### Finding the biaxial strain in the (010) plane at which FeCoNiPt (Pmmm) reaches a target volume per atom

This section seeks the biaxial strain in the (010) plane that brings the volume per atom of FeCoNiPt (Pmmm) to 11.90 Å³, within 0.02 Å³. The calculations are done with PBEsol in VASP. Only the settings -1.6, -0.8, 0, +0.8 and +1.6 % were available for the runs.

With +0.8 % as the first setting, the result is 11.99 Å³. It is known that stretching a crystal usually gives it more volume. With the present value too high, the next run therefore uses 0 %, which yields 11.91 Å³. The tolerance is satisfied at this point, which concludes the search.